The aim is to find the pressure at which SrLi2SnS4 (I-42m) attains a lattice parameter a of 6.633 Å (tolerance 0.005 Å). Calculations with optB88-vdW in CP2K are used to answer this. Calculations are available only at the following settings: 0, 1, 2 and 3 GPa.

The search begins at 1 GPa, which gives 6.664 Å. At this stage the result is too high. It is known that pressure usually shortens the lattice parameters. The search therefore moves to 2 GPa, where the value is 6.632 Å.

The target is thereby reached within the tolerance, which ends the search after a total of two runs. By interpolation, a value of precisely 6.633 Å corresponds to roughly 1.97 GPa.